Worked example: a target band gap among crystals that contain aluminium

Among 15 crystals that contain aluminium, we seek a band gap of 3.692 eV, within 0.200 eV. Each trial is one PBEsol+U calculation in VASP. Structures: relaxed with PBEsol before the calculations reported here. The table below lists the mean atomic mass of each candidate, known in advance.

```
candidate           mean atomic mass (u)
EuAl3Pt (I4mm)                      85.6
Sr2NbAlO6 (P4/mmm)                  39.1
MgZnAl4Se8 (F-43m)                  59.2
MgAl2Se4 (spinel)                   56.3
Al3NO3 (R-3m)                       20.4
LuAl2GaO6 (Cm)                      39.5
EuAl2GaPt (I4mm)                    94.1
Ba2NbAlO6 (P4/mmm)                  49.1
Sc3Zn2AlO8 (R-3m)                   30.0
AlFeF5 (Immm)                       25.4
AlNiF5 (Immm)                       25.8
Zn2AlGa3O8 (R-3m)                   35.4
YAl4 (Imma)                         39.4
Sr2VAlO6 (P4/mmm)                   34.9
Zn3AlInO6 (R3m)                     39.4
```

For crystals that contain aluminium, earlier results show that those with a higher mean atomic mass mostly have a smaller band gap, so the choice follows mean atomic mass. The first candidate is Zn3AlInO6, with a band gap of 1.811 eV. To bring the value up, we choose a lower mean atomic mass. Al3NO3 has 20.4 u and gives 4.092 eV. A straight line through the last two results puts the target at a mean atomic mass of about 23.7 u. Of the crystals left, AlFeF5 comes nearest (25.4 u), and it gives 3.751 eV. This crystal meets the tolerance and ends the search.